Screening crystals that contain tin by minimum direct gap

This part of the data set looks for a crystal among 14 crystals that contain tin whose minimum direct gap is 1.683 eV, to within 0.100 eV. Candidates are calculated one after the other with r2SCAN+rVV10 in VASP 6.6.1. Structural relaxation was done in a separate, earlier step with r2SCAN, and the values here were computed on the resulting structures.

Before any calculation of the target property, the mean atomic mass of every candidate was already available, as listed below.

| candidate | mean atomic mass (u) |
|---|---|
| ZrSnPb2O6 (P4/mmm) | 72.0 |
| SnSiO4 (I4_1md) | 35.1 |
| Rb2SnCl6 (Fm-3m) | 55.8 |
| Ge5SnN8 (R-3m) | 42.4 |
| SnPb2Se3 (Immm) | 128.3 |
| SiSn (wurtzite) | 73.4 |
| KLaZrSnO6 (I-4) | 48.4 |
| K2SnBr6 (P2_1/c) | 75.1 |
| CsLiSn4Cl10 (I422) | 60.6 |
| GeSnO4 (P321) | 42.6 |
| TiSnPb2O6 (P4/mmm) | 67.7 |
| WSnO5 (I4mm) | 54.6 |
| ZrSnO3 (P4mm) | 51.6 |
| Sn2SeO3 (R-3m) | 60.7 |

Since earlier results for crystals that contain tin show that those with a higher mean atomic mass mostly have a smaller minimum direct gap, the mean atomic mass served as a guide in choosing the next candidate.

For KLaZrSnO6, the first crystal tried, the result is 4.467 eV. That result is too high, so the next candidate is a crystal with a higher mean atomic mass: SnPb2Se3, whose mean atomic mass is 128.3 u. It gives 0.161 eV. Since the value lies below the target, the search moves to a lower mean atomic mass and takes K2SnBr6 (75.1 u), which yields 2.198 eV. The search therefore closed without finding a suitable crystal. Both the rule that guided it and the values obtained so far suggest a mean atomic mass between 75.1 u and 128.3 u, yet none of the candidates still untried lies within those bounds. The value for K2SnBr6, 2.198 eV, was the closest one reached.